### Adjusting strain along [001] under uniaxial stress to reach a specified volume per atom in GaP (zinc blende)

Target: a volume per atom of 19.477 Å³ (tolerance 0.010 Å³) for GaP (zinc blende), to be reached by adjusting the strain along [001] under uniaxial stress. Method LDA, code unnamed. No settings other than -1.6, -0.8, 0, +0.8 and +1.6 % can be run.

Starting at +0.8 % gives 19.647 Å³. Value too high. The correction follows from the fact that stretching a crystal usually gives it more volume, so 0 % is run next and gives 19.587 Å³. A straight line through the last two runs reaches the target at about −1.47 %. The nearest available setting is −1.6 %, which gives 19.471 Å³. That meets the target of 19.477 Å³. Search complete.